Using LDA in GPAW 26.7.0, we look for the biaxial strain in the (001) plane that brings the strain normal to the plane of Mg4Te2SeS (P-42m) to -0.64 %, within 0.20 %. We're limited here, because the only settings available for a run are -1, -0.5, +0.5 and +1 %.

We start at +1 %, which gives -1.55 %. The value so far is too low, and since a crystal that is stretched in a plane usually gets thinner across it, the next setting to try is -0.5 %, which gives 0.74 %. The linear estimate from the last two runs is about +0.40 %. We take +0.5 %, as close as we can get, which gives -0.77 %. At +0.5 % the result is -0.77 %, close enough to -0.64 %, and the search ends after three runs.